## Adjusting the mean nearest-neighbour distance of FeIr2MoB2 (Pmn2_1) by biaxial strain in the (010) plane

Calculations with PBEsol in GPAW are carried out at several settings of biaxial strain in the (010) plane in order to determine where the mean nearest-neighbour distance of FeIr2MoB2 (Pmn2_1) reaches 2.220 Å, within 0.003 Å. Calculations are available only at the following settings: -2, -1, 0, +1 and +2 %.

A first calculation is carried out at +2 %. It gives 2.262 Å.

The present value is too high. As stretching a crystal usually moves its atoms apart, the appropriate next setting is 0 %. The calculation at this setting gives 2.235 Å.

Fitting a straight line to the two most recent runs gives an estimate of about -1.1 %. The nearest setting that can be used is -1 %, where the result is 2.220 Å.

This is sufficiently close to 2.220 Å, and the search concludes at this point.